Problem: which of 11 crystals of space group Pmn2_1 has a minimum optical phonon frequency of 112.00 cm⁻¹ within 3.00 cm⁻¹? The minimum optical phonon frequency is calculated one candidate at a time with PBE in GPAW 26.7.0. The table lists the volume per atom of each candidate as obtained in earlier calculations.

| candidate | volume per atom (Å³) |
|---|---|
| RuAsP | 15.94 |
| HfNF | 14.00 |
| MnCdTe2 | 33.76 |
| Rh2SiGe | 14.75 |
| Si3Ge | 21.27 |
| NiRuGe2 | 14.45 |
| In2SeS | 27.29 |
| Si3Sn | 23.85 |
| In2TeS | 30.81 |
| ZrGeO4 | 11.37 |
| Al2SeS | 25.51 |

For crystals of space group Pmn2_1, earlier results indicate that the minimum optical phonon frequency is mostly lower where the volume per atom is larger. The search uses this as a guide.

Run 1: Si3Sn, 52.90 cm⁻¹.

Too low. Next: ZrGeO4, with a smaller volume per atom (11.37 Å³). Result: 111.92 cm⁻¹.

The tolerance is met, and this crystal is the one looked for. The search took two runs.